The aim here is to find the biaxial strain in the (010) plane at which Mo2Te3S (Imm2) has a strain normal to the plane of -0.617 %, within 0.060 %, using optB88-vdW calculations in CP2K 2026.2. The permitted settings are fixed at -1, -0.5, +0.5 and +1 %, and no other values can be requested.

A first calculation at -1 % returns 0.588 %. Because a crystal that is stretched in a plane usually gets thinner across it and the current value is too high, the workflow selects -0.5 % as the next setting. It returns 0.290 %.

A linear estimate from the last two results puts the target at roughly +1.02 %, so the next run is at +1 %. It gives -0.581 %. The value of -0.581 % at +1 % is within tolerance, so the search is complete after three runs.

Each run discussed in this section appears in the table below, listed in the order in which it was made.

| strain (%) | normal strain (%) |
|---|---|
| -1 | 0.588 |
| -0.5 | 0.290 |
| 1 | -0.581 |